Calculations with PBE in CP2K were run to find the biaxial strain in the (010) plane that brought the band gap of TaNbO5 (Pmn2_1) to 2.130 eV within 0.020 eV. The geometries used were taken from prior relaxations with PBEsol. Only the settings -1.5, -0.75, 0, +0.75 and +1.5 % were available for runs.

The search started at 0 %, which gave 2.006 eV.

The first value was below the target. A probe at +1.5 % was made next and yielded 1.802 eV.

The last two runs, joined by a straight line, indicated about -0.91 %. At -0.75 %, the closest available, the result was 2.123 eV.

The result met the target of 2.130 eV within the tolerance, so no further runs were made.